# Finding a target elastic constant C12 among crystals that contain calcium

The target is an elastic constant C12 of 91.1 GPa, with a tolerance of 3.0 GPa, among 12 crystals that contain calcium. Each candidate is calculated separately with PET-OMAD-S in UPET 0.3.1.

Here is the mean nearest-neighbour distance of each candidate, taken from earlier calculations:

\begin{tabular}{lr}
\hline
candidate & mean nearest-neighbour distance (Å) \\
\hline
Ca6SbPCl6 (P4/mmm) & 2.82 \\
CaPd (CsCl type) & 3.00 \\
CaMg2N2 (P-3m1) & 2.21 \\
BaCaPd4P4 (I4/mmm) & 2.56 \\
CaFe2As2 (I4/mmm) & 2.45 \\
CaPd2P2 (I4/mmm) & 2.47 \\
CaNbO3 (cubic perovskite) & 2.16 \\
CaZrBi2 (R-3m) & 3.03 \\
CaTl2Sn (P4/mmm) & 3.33 \\
CaCu2Si2 (I4/mmm) & 2.51 \\
CsCaIBr2 (P4/mmm) & 3.10 \\
CaIr2 (cubic Laves) & 2.80 \\
\hline
\end{tabular}

Among crystals that contain calcium, a larger mean nearest-neighbour distance has mostly gone with a lower elastic constant C12 in earlier results, so the next candidate is chosen accordingly.

I started with CaPd and got an elastic constant C12 of 53.2 GPa. The last result lies below the target. Going to a smaller mean nearest-neighbour distance, the choice is BaCaPd4P4 with 2.56 Å, giving 77.3 GPa. A straight line through the last two results puts the target at a mean nearest-neighbour distance of about 2.31 Å. Of the remaining candidates, CaMg2N2 comes closest with 2.21 Å, and it gives 69.2 GPa. Against the rule of thumb, CaMg2N2 took the value further from the target. Clearly the mean nearest-neighbour distance does not decide everything, and the search continues. To bring the value up, the next candidate has a smaller mean nearest-neighbour distance: CaNbO3 (2.16 Å). The result is 92.0 GPa. That is within the tolerance, so this crystal is the one being looked for.